# Target volume per atom of Si2GeO6 (C2) and the corresponding strain along [001] under uniaxial stress

The aim is to establish, by PBE calculations in VASP, the strain along [001] under uniaxial stress at which the volume per atom of Si2GeO6 (C2) equals 13.528 Å³ to within 0.009 Å³. Calculations can only be run at the following settings: -2.4, -1.6, -0.8 and 0 %.

The first run, at 0 %, gives 13.654 Å³.

The result stands too high, and stretching a crystal usually gives it more volume. On that basis −1.6 % is chosen next and gives 13.532 Å³.

That lies within tolerance, and no further runs are needed.